### Searching crystals that contain carbon for a given density

Task: among 9 crystals that contain carbon, find one with a density of 6.7 g/cm³, within 0.2 g/cm³. The density is calculated one candidate at a time with MACE-MPA-0 in MACE. The mean atomic mass is already known for every candidate:

```
candidate  structure  mean atomic mass (u)
Si6PbC7          R3m                 32.84
HfW4CN4          R3m                 98.19
TiWSiC           R3m                 67.95
Si7GeC8          R3m                 22.83
SiC2N4            Cc                 15.45
MoC        rock salt                 53.98
FeBC           P-6m2                 26.22
Ti2TaCN2        P3m1                 52.78
Cr8CN3          C222                 39.17
```

For crystals that contain carbon, a higher mean atomic mass has mostly come with a higher density in earlier results, and the choice uses this.

First up: Ti2TaCN2. Result: 8.3 g/cm³. Above target, so Cr8CN3 is chosen for its lower mean atomic mass of 39.17 u. It yields 6.8 g/cm³. With this result, the crystal sought is identified.